Comparing crystals of three elements against a target Debye temperature

Calculations with SG4, run in VASP, are made one candidate at a time to find which of 11 crystals of three elements reaches a Debye temperature of 387.23 K, within 20.00 K. Earlier calculations give the mean nearest-neighbour distance for every candidate, as shown in the table.

| candidate | mean nearest-neighbour distance (Å) |
|---|---|
| Hg2SeS (P-4m2) | 2.584 |
| Ga2TeSe2 (I4_1md) | 2.448 |
| Hg3PbTe4 (P-43m) | 2.874 |
| Sc2ZnGa (P4/mmm) | 2.866 |
| CaGeO3 (cubic perovskite) | 2.024 |
| HfCdN2 (I4_1/amd) | 2.200 |
| MgBe7C4 (P-43m) | 1.910 |
| In2SbAs (Pmm2) | 2.693 |
| Sc2GaAg (P4/mmm) | 2.911 |
| Sc2AlGa (P4/mmm) | 2.888 |
| BaGeO3 (cubic perovskite) | 2.114 |

Earlier results for crystals of three elements show that those with a larger mean nearest-neighbour distance mostly have a lower Debye temperature. This guides the choice of candidates.

We start with MgBe7C4, which gives 1288.06 K.

This is too high, so a crystal with a larger mean nearest-neighbour distance is tried next: Sc2GaAg, whose mean nearest-neighbour distance is 2.911 Å. It gives 324.83 K.

A linear estimate from the last two results places the target near a mean nearest-neighbour distance of 2.846 Å. The closest remaining candidate is Sc2ZnGa (2.866 Å), which yields 387.79 K.

With 387.79 K, Sc2ZnGa meets the target, after three runs in all.